This search looks for the biaxial strain in the (001) plane that brings the mean nearest-neighbour distance of HfTi3O8 (Immm) to 1.9996 Å. A deviation of up to 0.0010 Å is accepted. All runs use PET-OMat-S in UPET 0.3.1. The set of possible settings was limited to 0, +0.75, +1.5 and +2.25 %.

The starting point is 0 %. It gives 1.9763 Å. The value obtained so far is too low. Since stretching a crystal usually moves its atoms apart, the search moves to +1.5 %. This run gives 1.9922 Å. By a linear estimate, the target lies at roughly +2.20 %. The run is made at +2.25 %, the nearest available setting. It returns 2.0001 Å. This value meets the target of 1.9996 Å within the tolerance. The search is complete.